### Search among crystals of space group P-6m2 for a wanted density of states near the Fermi level

The question was which of 9 crystals of space group P-6m2 would give a density of states near the Fermi level of 0.265 states/eV per atom, with a tolerance of 0.020 states/eV per atom. Candidates were calculated one after the other with r2SCAN in Quantum ESPRESSO 7.5. The crystal structures had been relaxed beforehand with PBE. The mean atomic mass of each candidate was already known and is listed below.

\begin{tabular}{lr}
\hline
candidate & mean atomic mass (u) \\
\hline
HfWN2 & 97.6 \\
HfMoN2 & 75.6 \\
LaZnAg & 104.1 \\
TiNbN2 & 42.2 \\
TaZnN2 & 68.6 \\
Co6WMo & 79.2 \\
TaMnN2 & 66.0 \\
Mn6PdIr & 78.5 \\
BeSiN2 & 16.3 \\
\hline
\end{tabular}

Earlier results for crystals of space group P-6m2 showed that those with a higher mean atomic mass mostly had a higher density of states near the Fermi level, and this guided the choice of candidates.

1. We started with LaZnAg, which gave 0.668 states/eV per atom.
2. Since the value was too high, the next candidate had a lower mean atomic mass. This was TaMnN2, with a mean atomic mass of 66.0 u, and it gave 0.247 states/eV per atom.

This was the crystal we had been looking for, and the search ended there.